The aim is to find, among 13 palladium-doped crystals, a crystal whose substitution energy is 0.988 eV within 0.200 eV. We use PBEsol in VASP and calculate one candidate at a time. The table below lists the distance to the site's neighbours of each candidate, taken from earlier calculations.

| candidate | crystal structure | defect | mean distance to neighbours (Å) |
|---|---|---|---|
| Fe2CoNi3B6 | Amm2 | Pd-doped, cell of 24 atoms | 2.20 |
| GaInPt | half-Heusler | Pd-doped, cell of 24 atoms | 2.67 |
| Cu3SbSe4 | I-42m | Pd-doped, cell of 32 atoms | 2.44 |
| Au | hcp | Pd-doped, cell of 36 atoms | 2.87 |
| TiO2 | Pbcn | Pd-doped, cell of 24 atoms | 1.99 |
| Zr2Rh | I4/mcm | Pd-doped, cell of 24 atoms | 2.80 |
| CdCu2SnTe4 | I-42m | Pd-doped, cell of 32 atoms | 2.61 |
| Al2CuAu | P2_1/m | Pd-doped, cell of 32 atoms | 2.73 |
| Hg4Pt | Im-3m | Pd-doped, cell of 25 atoms | 2.69 |
| Al2Cu | CdI2 type | Pd-doped, cell of 27 atoms | 2.72 |
| Al4Ni3Cu | P4/mmm | Pd-doped, cell of 32 atoms | 2.58 |
| YCo2Ge2 | I4/mmm | Pd-doped, cell of 25 atoms | 2.43 |
| HfSn3O8 | Pmmm | Pd-doped, cell of 24 atoms | 2.01 |

The choice is guided by a trend seen in earlier results for palladium-doped crystals: a larger distance to the site's neighbours mostly means a lower substitution energy. First we calculate Pd-doped CdCu2SnTe4 and obtain 0.081 eV. The result is below the target. Next is Pd-doped Cu3SbSe4, with a smaller distance to the site's neighbours of 2.44 Å, which gives 0.323 eV. This is too low, so we go to a crystal with a smaller distance to the site's neighbours: Pd-doped YCo2Ge2, whose distance to the site's neighbours is 2.43 Å. It gives -0.126 eV. The result for Pd-doped YCo2Ge2 moved away from the target, against the rule of thumb. So the distance to the site's neighbours is not all that counts. We continue the search. We need a higher value, so we choose Pd-doped Fe2CoNi3B6 with its smaller distance to the site's neighbours of 2.20 Å. It gives 1.113 eV. So this is the crystal that matches the target of 0.988 eV, and the search ends.